Calculations with PET-OMat-S+D3(BJ) in UPET are used to find the biaxial strain in the (001) plane at which the mean nearest-neighbour distance of ScN (rock salt) equals 2.2271 Å to within 0.0020 Å. Only the settings 0, +1.2, +2.4 and +3.6 % were available for the runs.

A first run is made at 0 % and gives 2.2388 Å. A value that is too high at an end of the range leaves just one direction to go. So the search moves to +2.4 %. This run gives 2.2138 Å. Drawing a straight line through the last two results puts the target at about +1.1 %, so the next run is at +1.2 %, the nearest setting available. It gives 2.2260 Å. The tolerance is satisfied at this point, which concludes the search.